Finding a target effective hole mass among crystals of space group R-3m

Among 15 crystals of space group R-3m, which one comes to an effective hole mass of 2.299 mₑ, within 0.080 mₑ? To find out, r2SCAN calculations are run in the unnamed plane-wave code, one crystal at a time. Here are the minimum direct gaps of all candidates, taken from earlier calculations.

<table>
<tr><th>candidate</th><th>minimum direct gap (eV)</th></tr>
<tr><td>BaHgSe2</td><td>2.7</td></tr>
<tr><td>Cs2Sn2O3</td><td>1.3</td></tr>
<tr><td>CsIBr2</td><td>2.4</td></tr>
<tr><td>Cs2Pb2O3</td><td>1.6</td></tr>
<tr><td>Cs2Ge2O3</td><td>1.5</td></tr>
<tr><td>Sc4GaN5</td><td>1.7</td></tr>
<tr><td>ScAgO2</td><td>3.3</td></tr>
<tr><td>K4CdP2</td><td>1.3</td></tr>
<tr><td>K4BrCl3</td><td>5.2</td></tr>
<tr><td>Sc3In2N5</td><td>2.2</td></tr>
<tr><td>Sc3BN4</td><td>1.8</td></tr>
<tr><td>ZnGeO2</td><td>0.9</td></tr>
<tr><td>Ag2HCl</td><td>0.7</td></tr>
<tr><td>ScAuO2</td><td>2.3</td></tr>
<tr><td>Sc3GaN4</td><td>2.0</td></tr>
</table>

Earlier results for crystals of space group R-3m show that those with a larger minimum direct gap mostly have a larger effective hole mass. This guides the choice of the next candidate.

1. For CsIBr2, the first candidate, the result is 1.455 mₑ.
2. Too low, so a larger minimum direct gap is wanted next. ScAgO2, with 3.3 eV, gives 0.723 mₑ.
3. Against expectation, the result for ScAgO2 is further off. So more than the minimum direct gap matters, and we keep searching. Since the value lies below the target, we take K4BrCl3, whose minimum direct gap is larger at 5.2 eV. Its result is 2.291 mₑ.

That matches the target 2.299 mₑ within the tolerance, and the search ends after three runs.